**How we picked a crystal by its elastic constant C13 from crystals that contain gallium**

Here the task was to find, among 12 crystals that contain gallium, a crystal with an elastic constant C13 of 34 GPa (tolerance 3 GPa). We worked through them one by one with PET-OMAD-S calculations in UPET.

Here is the mean nearest-neighbour distance for each candidate, as known from earlier calculations.

| candidate | structure | mean nearest-neighbour distance (Å) |
|---|---|---|
| Ti3V3GaGe | R3 | 2.486 |
| Al2Ga5As4P3 | R3m | 2.395 |
| AlGa2In2Sb5 | R3m | 2.686 |
| AlGa2InAs4 | P-42m | 2.486 |
| Ga3InB2N6 | P3m1 | 1.777 |
| Ga2InAs2N | P3m1 | 2.258 |
| GaIn2Sb2P | I-4m2 | 2.617 |
| Ga2AsN | P-4m2 | 2.132 |
| Al2GaInN4 | P-42m | 1.946 |
| Ga2InSb2As | I-4m2 | 2.605 |
| Al3GaSb4 | P-4m2 | 2.659 |
| Ga4AsP3 | P-4m2 | 2.370 |

Earlier results for crystals that contain gallium showed that those with a larger mean nearest-neighbour distance mostly had a lower elastic constant C13. We used that to guide the choice.

First up was Ga2AsN. Its elastic constant C13 was 65 GPa. To bring the value down, the next pick had a larger mean nearest-neighbour distance. It was Ga4AsP3, whose mean nearest-neighbour distance was 2.370 Å, and the result was 55 GPa. With the result above the target, we chose Ti3V3GaGe, which had a larger mean nearest-neighbour distance at 2.486 Å, and got 110 GPa. Against the rule, Ti3V3GaGe ended up further from the target, a reminder that mean nearest-neighbour distance was not everything. We carried on. Since the result was above the target, we moved to a larger mean nearest-neighbour distance and took AlGa2In2Sb5 (2.686 Å), which gave 24 GPa. Going by a straight line through the two latest results, we wanted a mean nearest-neighbour distance near 2.663 Å. That pointed to Al3GaSb4, with 2.659 Å, which gave 35 GPa. That matched the target of 34 GPa, and the search ended after five runs.